How the biaxial strain in its plane can be chosen to give C (single layer) a required mean nearest-neighbour distance

We wish to determine the biaxial strain in its plane that brings the mean nearest-neighbour distance of C (single layer) to 1.3837 Å, to within 0.0020 Å. The calculations are made in LAMMPS 22 Jul 2025 with AIREBO. It should be kept in mind that runs are possible at -1, 0, +1 and +2 % and at no other settings.

A first calculation is made at 0 %. The result is 1.3967 Å. Our result is too high, and we use what is known to decide the next step. As stretching a crystal usually moves its atoms apart, the appropriate setting is -1 %. With it we obtain 1.3828 Å. The result meets the target of 1.3837 Å within the tolerance, and no further runs are needed.